The density of crystals that contain nickel and the search for a target value

The question is which of 13 crystals that contain nickel has a density within 0.20 g/cm³ of 12.22 g/cm³. Calculations with PET-OMat-S in UPET are made for one candidate after another.

The following table lists the mean atomic mass, which is known for every candidate.

<table>
<tr><th>candidate</th><th>structure</th><th>mean atomic mass (u)</th></tr>
<tr><td>MnNiPdGe</td><td>F-43m</td><td>73.2</td></tr>
<tr><td>BeNi</td><td>CsCl type</td><td>33.9</td></tr>
<tr><td>Li3Fe3NiO8</td><td>R-3m</td><td>25.0</td></tr>
<tr><td>Ti4Co5Ni</td><td>P4/mmm</td><td>54.5</td></tr>
<tr><td>NiMoSiGe</td><td>P2_1/m</td><td>63.8</td></tr>
<tr><td>Mn2Ni5Pd</td><td>Pmmm</td><td>63.7</td></tr>
<tr><td>Ni2Ag3</td><td>P-3m1</td><td>88.2</td></tr>
<tr><td>Nb2Co3Ni</td><td>P6_3/mmc</td><td>70.2</td></tr>
<tr><td>NiPtIr2Ge4</td><td>Pm</td><td>116.1</td></tr>
<tr><td>ZnNi4Pb</td><td>P-6m2</td><td>84.6</td></tr>
<tr><td>TiNi6SiGe5</td><td>P-6m2</td><td>60.9</td></tr>
<tr><td>NiPtSi</td><td>P3m1</td><td>94.0</td></tr>
<tr><td>Al6Ni3PtRu2</td><td>Cm</td><td>61.3</td></tr>
</table>

Earlier results for crystals that contain nickel show that those with a higher mean atomic mass mostly have a higher density. This guides the choice of candidates.

The first candidate is Nb2Co3Ni. Its density comes out as 9.13 g/cm³. Being below the target, this calls for a candidate with a higher mean atomic mass. NiPtIr2Ge4, at 116.1 u, gives 12.30 g/cm³. The target was 12.22 g/cm³, and this result lies within the tolerance. This crystal is therefore the one that was sought.